## Searching among crystals that contain aluminium for a given longitudinal speed of sound

Calculations with PBEsol, carried out in Quantum ESPRESSO for one candidate after another, are used to find which of 12 crystals that contain aluminium has a longitudinal speed of sound of 7.922 km/s within 0.200 km/s.

Each candidate has a mean nearest-neighbour distance known from earlier calculations. These values appear in the following table.

```
candidate     structure  mean nearest-neighbour distance (Å)
AlGa2SbAs2        I-4m2                                 2.50
AlGaSbP            Pmm2                                 2.46
Al3B2As3P2          R3m                                 2.19
SrAl2       cubic Laves                                 3.06
AlN                 R3m                                 1.89
AlP         zinc blende                                 2.37
Al3Ag            I4/mmm                                 2.85
AlCuIr2          P4/mmm                                 2.57
YAl3N4             Cmmm                                 2.08
Al2GaAsN2         I-4m2                                 2.03
Al3P2N             P3m1                                 2.13
Al4Rh3Ir          Im-3m                                 2.58
```

In the search that follows, one guide is the trend seen earlier for crystals that contain aluminium: where the mean nearest-neighbour distance is larger, the longitudinal speed of sound is mostly lower.

A first calculation, for AlGaSbP, yields a longitudinal speed of sound of 5.215 km/s. Being too low, the value points to a smaller mean nearest-neighbour distance. Accordingly, AlN (1.89 Å) is calculated next, giving 10.555 km/s. Fitting a straight line to the last two results gives about 2.17 Å as the mean nearest-neighbour distance for the target. With 2.19 Å, Al3B2As3P2 is the nearest candidate left, and it comes out at 6.757 km/s. The linear estimate from the last two results is a mean nearest-neighbour distance of about 2.10 Å. Closest to this among those left is YAl3N4 at 2.08 Å, giving 9.421 km/s. A linear estimate from the two latest results places the target near a mean nearest-neighbour distance of 2.14 Å. Among the remaining candidates, Al3P2N (2.13 Å) is closest, and its result is 8.023 km/s. Since this falls within the tolerance, the search is complete and this crystal is the answer.